For ZnSe (zinc blende), the goal is a density of 5.63 g/cm³, with a tolerance of 0.01 g/cm³. The setting to vary is the share of Zn replaced by Cd, and each run is a PBEsol calculation in VASP. The available runs cover 0, 25, 50, 75 and 100 % and nothing in between.

Starting from 25 %, the calculation gives 5.45 g/cm³.

The value is below the target. One point gives no direction, so we try 75 % next and get 5.59 g/cm³.

A straight line through the last two runs reaches the target at about 89 %. The nearest available setting is 100 %, which gives 5.63 g/cm³.

This result falls inside the tolerance, and the search stops here.